### Screening crystals of space group Imm2 for a target minimum direct gap

The search covers 11 crystals of space group Imm2. Sought: a minimum direct gap of 1.0 eV within 0.1 eV, calculated with RPBE in SIESTA, one candidate per run. Geometries come from an earlier relaxation with PBE.

Listed below, the mean atomic mass of every candidate, known beforehand.

| candidate | mean atomic mass (u) |
|---|---|
| SrHfAl2O6 | 41.6 |
| BaHfAl2O6 | 46.6 |
| Al5As4P | 46.6 |
| In5AsP4 | 77.3 |
| ScPb2AsO6 | 63.0 |
| ScPb2SbO6 | 67.7 |
| HfAl2PbO6 | 53.6 |
| ScPb2BiO6 | 76.4 |
| BaSrZr2O6 | 50.3 |
| Ga2In3As2P3 | 72.7 |
| SrZrAl2O6 | 32.9 |

For crystals of space group Imm2, mean atomic mass and minimum direct gap have mostly moved in opposite directions in earlier results: a higher mean atomic mass, a smaller minimum direct gap. Candidates are picked accordingly.

First run on BaHfAl2O6: 3.9 eV. The result is too high. The next candidate is ScPb2BiO6, with a higher mean atomic mass of 76.4 u. It gives 1.4 eV. Linear estimate from the last two results: mean atomic mass about 81.2 u. Closest remaining candidate In5AsP4 (77.3 u) gives 0.5 eV. End of search, three runs in total. By the results and the rule used to choose candidates, the mean atomic mass sought lies between 76.4 u and 77.3 u. No untried candidate has a mean atomic mass in this window. Closest: ScPb2BiO6, with 1.4 eV.